# Tuning the density of MoSi2 (I4/mmm) by strain along [100] under uniaxial stress

At which strain along [100] under uniaxial stress does the density of MoSi2 (I4/mmm) reach 6.258 g/cm³, within 0.006 g/cm³? Calculations with r2SCAN in the unnamed plane-wave code answer this. Calculations can be done for 0, +0.75, +1.5 and +2.25 % and for no other setting.

A run at 0 % comes first. It gives 6.302 g/cm³. The current value is too high. The next setting follows from physics, because stretching a crystal usually lowers its density. We choose +1.5 %. It yields 6.242 g/cm³. Drawing a straight line through the last two results gives about +1.10 %. The nearest setting we can use is +0.75 %. There the value is 6.272 g/cm³. Between +0.75 % and +1.5 % the result passes the target of 6.258 g/cm³. Still, neither setting comes within the tolerance. We report +0.75 %, with 6.272 g/cm³, as the closest. The target would be reached at about +1.10 % on a straight line between them.